Screening crystals that contain gallium by formation energy

Target: formation energy of -1.5673 eV/atom, tolerance 0.0700 eV/atom, among 11 crystals that contain gallium. Formation energy is computed per candidate, using LDA in CP2K. For each candidate, volume per atom is already known from earlier calculations:

| candidate | structure | volume per atom (Å³) |
|---|---|---|
| Al4GaN5 | R3m | 10.38 |
| GaGe11 | Cm | 17.93 |
| Sc2Al2GaN5 | Imm2 | 11.77 |
| Ga3Sb2P5 | R3m | 21.10 |
| GaInN2 | Cm | 13.15 |
| AlGa2InSb3P | P1 | 27.17 |
| GaIn3Se4 | I-42m | 24.79 |
| Ti4AlGaC2 | P-6m2 | 13.11 |
| LaGaO3 | R-3c | 11.54 |
| GaSbTe2Se | R3m | 26.74 |
| AlGaBi2Sb4 | I-42m | 34.34 |

Among crystals that contain gallium, earlier results link a larger volume per atom to a higher formation energy in most cases. The search uses this to pick the next candidate. Starting point GaSbTe2Se, result -0.2021 eV/atom. This is too high, so a crystal with a smaller volume per atom comes next: GaInN2, whose volume per atom is 13.15 Å³. It gives -0.4520 eV/atom. The result is above target, so Al4GaN5, with a smaller volume per atom of 10.38 Å³, is next. It gives -1.5692 eV/atom. This crystal meets the target within tolerance. The search stops here.